Using GPAW and PBE, a series of runs was performed on ZrTiGe2 (Pmma) to locate the biaxial strain in the (001) plane at which its density equals 6.624 g/cm³ within 0.010 g/cm³. The available settings are limited to -2, -1, 0, +1 and +2 %.

At +1 %, the initial calculation yields 6.580 g/cm³. So far the value is too low. It is known that stretching a crystal usually lowers its density. The search therefore continues with −1 %, and the result is 6.686 g/cm³.

A straight line through the last two runs reaches the target at about +0.2 %. The nearest available setting, 0 %, gives 6.625 g/cm³. The result is within the tolerance, so no further runs are needed. The search required three runs in total.

The complete set of runs, in the order in which they were made, is given in the following table.

| strain (%) | density (g/cm³) |
|---|---|
| 1 | 6.580 |
| −1 | 6.686 |
| 0 | 6.625 |